The volume per atom of TiNi4W (C2/m) as we varied the biaxial strain in the (010) plane

What we set out to find was the biaxial strain in the (010) plane that brought the volume per atom of TiNi4W (C2/m) to 12.56 Å³ within 0.02 Å³, using MACE-MPA-0 calculations in MACE. Only the settings -2, -1, 0, +1 and +2 % are admissible for the calculations.

We started at 0 % and got 12.46 Å³. Since stretching a crystal usually gives it more volume, and our value was too low, we went to +1 % next. It came out at 12.57 Å³. That landed within the tolerance, which ended the search.